Using PBEsol in VASP 6.6.1, I searched for the biaxial strain in the (0001) plane at which CrNiAs2 (P-3m1) has a volume per atom of 14.49 Å³, within 0.01 Å³. Calculations are possible at -0.5, 0, +0.5 and +1 % only, and at no other setting.

At 0 %, the first run gives 14.34 Å³.

The current value is too low. From physics, stretching a crystal usually gives it more volume. The next setting is therefore +1 %, and there the value is 14.49 Å³. This is within the tolerance, so I ended the search here.